Which of the crystals that contain titanium has the wanted Young's modulus

Among 9 crystals that contain titanium, which one has a Young's modulus of 190.54 GPa, within 10.00 GPa? PBEsol calculations in SIESTA are run for one candidate at a time. Known formation energy, taken from earlier calculations, per candidate:

```
candidate         formation energy (eV/atom)
Ti3TaC4 (Pm-3m)                        -0.96
TiMoN2 (P-3m1)                         -1.40
TiSnS4 (I-4)                           -0.74
TiSi (Pnma)                            -0.86
TiTaW2 (Pmmm)                          -0.03
TiInFeCo (F-43m)                       -0.16
TiCoCu2 (Pmmm)                         -0.03
TiCr3N4 (Pm-3m)                        -1.11
TiAlFeCo (F-43m)                       -0.60
```

For crystals that contain titanium, earlier results indicate that the Young's modulus is mostly lower where the formation energy is higher. The search uses this to decide which candidate to try.

1. Starting with Ti3TaC4 gives a Young's modulus of 515.95 GPa.
2. Too high. Next is a crystal with a higher formation energy, TiTaW2 at -0.03 eV/atom. Result: 192.82 GPa.

This is the crystal searched for. The search ends.